Goal: pick, from 12 crystals of three elements, a crystal with a band gap of 1.5 eV within 0.2 eV. The band gap comes from GLLB-SC runs in GPAW, one candidate at a time. These calculations use structures previously relaxed with PBE. Each candidate's mean atomic mass is already known and appears below.

```
candidate  structure  mean atomic mass (u)
Ga8As3P5          Pm                    59
RbIO3            R3m                    52
ScInN2         P-4m2                    47
Ga6AsP5         Pmm2                    54
TaNbO5          I4mm                    51
Ru2SiGe         P2_1                    76
Pb4Se3S        Pm-3m                   137
Al2InP3       Cmc2_1                    44
Zn3P2O8         C2/c                    30
SrCd2P2        P-3m1                    75
SrTiO3          P4mm                    37
SrHfO3          Cmcm                    63
```

The choice draws on earlier results for crystals of three elements: where the mean atomic mass is higher, the band gap is mostly smaller.

First, ScInN2 yields 2.4 eV.

To bring the value down, we pick a crystal with a higher mean atomic mass, Ga8As3P5 at 59 u. It gives 1.6 eV.

The result lies within the tolerance, so this is the crystal we look for, found after two runs.